This search asks at which biaxial strain in the (001) plane the density of Li2O (antifluorite) reaches 2.11 g/cm³, within 0.01 g/cm³. PBE+D3 calculations in CP2K answer it. Runs exist only at the following settings: -3, -2, -1 and 0 %.

The search begins at 0 %, which gives 2.08 g/cm³. The current value is too low, and stretching a crystal usually lowers its density. The search therefore continues with -2 %, where it finds 2.15 g/cm³.

A straight line through the two latest runs hits the target at roughly -0.9 %. At -1 %, the nearest available setting, the result is 2.11 g/cm³. With this result inside the tolerance, the search is complete.